Which share of K replaced by Cs gives KH (rock salt) a longitudinal speed of sound of 2.49 km/s, within 0.05 km/s? Runs with PBEsol in Quantum ESPRESSO settle the question. Calculations are available only at the following settings: 0, 25, 75 and 100 %.

Starting at 0 %, the value comes out as 4.46 km/s.
A value that is too high at an extreme setting leaves one direction open. The search moves to 25 %, which gives 3.50 km/s.
A straight line through the last two runs reaches the target at about 51 %. The nearest available setting, 75 %, gives 2.60 km/s.
The change was in the right direction but too small. Going on to 100 % gives 2.34 km/s.
Between the adjacent settings 75 % and 100 % the result passes through 2.49 km/s, but neither setting gives a value within the tolerance. The best available choice is 75 %, at 2.60 km/s. The target would be reached at about 86 % on a straight line between the two results.

The runs described above are listed below in the order in which they were made.

| share replaced (%) | longitudinal speed of sound (km/s) |
|---|---|
| 0 | 4.46 |
| 25 | 3.50 |
| 75 | 2.60 |
| 100 | 2.34 |